Cadmium-doped crystals: search for a prescribed substitution energy

Calculations with PET-OMAD-S+D3(BJ) in UPET 0.3.1 are carried out on 10 cadmium-doped crystals, one at a time, to find one with a substitution energy of 1.33 eV, within 0.04 eV.

Values of the distance to the site's neighbours from earlier calculations are available for each candidate and are shown in the table below.

| candidate | crystal structure | defect | mean distance to neighbours (Å) |
|---|---|---|---|
| InAgS2 | I-42d | Cd-doped, cell of 32 atoms | 2.4838 |
| GaP | wurtzite | Cd-doped, −0.75% biaxial strain in the (0001) plane, cell of 36 atoms | 2.4616 |
| GaIn3AsP3 | Cm | Cd-doped, cell of 32 atoms | 2.4953 |
| MgGa2SnAs4 | I-42m | Cd-doped, cell of 40 atoms | 2.5913 |
| AlP | zinc blende | Cd-doped, cell of 32 atoms | 2.4872 |
| Al2GaN3 | P3m1 | Cd-doped, cell of 48 atoms | 2.1244 |
| Al4Sb2AsP | P-42m | Cd-doped, cell of 32 atoms | 2.6390 |
| GaIn2AsP2 | P3m1 | Cd-doped, cell of 24 atoms | 2.5466 |
| Sc4In3N7 | C2/m | Cd-doped, cell of 28 atoms | 2.3547 |
| GaBAs2 | R3m | Cd-doped, cell of 28 atoms | 2.4742 |

Among cadmium-doped crystals, a larger distance to the site's neighbours has mostly been found together with a lower substitution energy in earlier results, and the search is directed accordingly.

The first candidate is Cd-doped InAgS2, whose substitution energy comes out as 0.61 eV.

Since the result falls short of the target, the next candidate should have a smaller distance to the site's neighbours. Cd-doped Sc4In3N7, at 2.3547 Å, is selected and yields 1.34 eV.

With this result the search is complete after two runs. The crystal matches 1.33 eV within the tolerance.